Finding a crystal with a given minimum optical phonon frequency among crystals that contain carbon

Here we search 12 crystals that contain carbon for one whose minimum optical phonon frequency comes to 93.6 cm⁻¹ within 8.0 cm⁻¹. Calculations with r2SCAN+D3(BJ)-ATM in the unnamed code are run for one candidate at a time.

For each candidate, the volume per atom is known from previous calculations. These values are collected here.

| candidate | volume per atom (Å³) |
|---|---|
| TiSiC2 (R3m) | 11.621 |
| MgCO3 (R-3c) | 9.205 |
| CaC2 (C2/m) | 15.958 |
| BaC2 (C2/m) | 23.157 |
| Te2H16C11 (P-1) | 10.396 |
| CO2 (I-42d) | 7.521 |
| C5Br4 (P2_1/c) | 21.552 |
| ZnCdC2O6 (R-3) | 10.299 |
| ZnCO3 (R-3c) | 9.289 |
| H16Se2C11 (P-1) | 9.458 |
| CaCO3 (R-3c) | 12.157 |
| CdCN2 (R-3m) | 13.098 |

To choose among the candidates, we relied on a trend seen in earlier results for crystals that contain carbon: a larger volume per atom mostly goes with a lower minimum optical phonon frequency.

First we calculate TiSiC2, which gives 179.5 cm⁻¹.

That is too high. The next candidate should have a larger volume per atom, so we choose CaC2, with 15.958 Å³, and obtain 97.0 cm⁻¹.

This crystal fulfils the target of 93.6 cm⁻¹. It is the one we were looking for, found after two runs.